### Setting the volume per atom of ScInO3 (R32) through the biaxial strain in the (0001) plane

For ScInO3 (R32), find the biaxial strain in the (0001) plane that gives a volume per atom of 13.02 Å³, within 0.02 Å³. Method PBE, program SIESTA. The settings are limited to 0, +1, +2 and +3 %.

Run 1, at 0 %, gives 12.75 Å³. Because stretching a crystal usually gives it more volume and the current value is too low, +2 % is tried next. It gives 13.02 Å³. +2 % meets the target: 13.02 Å³, against 13.02 Å³, after two runs.